### Finding the biaxial strain in the (0001) plane that gives WMo3Te6Se2 (P3m1) the right density

The aim here is to find the biaxial strain in the (0001) plane at which the density of WMo3Te6Se2 (P3m1) reaches 7.65 g/cm³, within 0.03 g/cm³. Calculations with r2SCAN+rVV10 in the unnamed code provide the answer. Runs are available at -2.4, -1.2, 0, +1.2 and +2.4 % and at no other settings.

A first calculation at 0 % yields 7.93 g/cm³. It is known that stretching a crystal usually lowers its density. Since the value found so far is too high, the search shifts accordingly to +2.4 %, where the result is 7.66 g/cm³. This result is close enough to the target of 7.65 g/cm³, and the search stops.